## Searching crystals that contain sulfur for a wanted Debye temperature

We search 10 crystals that contain sulfur for a Debye temperature of 218 K, within 7 K, and calculate the Debye temperature for one candidate at a time with r2SCAN in the unnamed code. For every candidate, the mean atomic mass is already known. The table shows these values.

| candidate | structure | mean atomic mass (u) |
|---|---|---|
| HgS | wurtzite | 116.33 |
| Ca6Ge2SO | C2/m | 43.38 |
| Zn4TeSe2S | I-42m | 72.39 |
| Hg4TeS3 | P-43m | 128.27 |
| Na2H6SeSO10 | P1 | 16.15 |
| ZnHg2TeS2 | Imm2 | 109.71 |
| Ba2AlOsS6 | Fm-3m | 68.42 |
| Cd3HgTe3S | R3m | 119.08 |
| Hg3SeS2 | Imm2 | 124.14 |
| Ir3Sn2S2 | R-3m | 125.46 |

To choose the next candidate, I rely on earlier results for crystals that contain sulfur: those with a higher mean atomic mass mostly have a lower Debye temperature. We begin the search with Hg3SeS2. Its Debye temperature comes out as 152 K. This is below the target, so we pick a crystal with a lower mean atomic mass next: ZnHg2TeS2, with a mean atomic mass of 109.71 u. It gives 185 K. To raise the result, we look for a crystal with a lower mean atomic mass. Zn4TeSe2S, at 72.39 u, gives 281 K. The search toward the target of 218 K ends without a match. Based on the results and the rule I follow, the mean atomic mass should lie between 72.39 u and 109.71 u, but none of the candidates I have not yet tried falls there. The closest value belongs to ZnHg2TeS2: 185 K.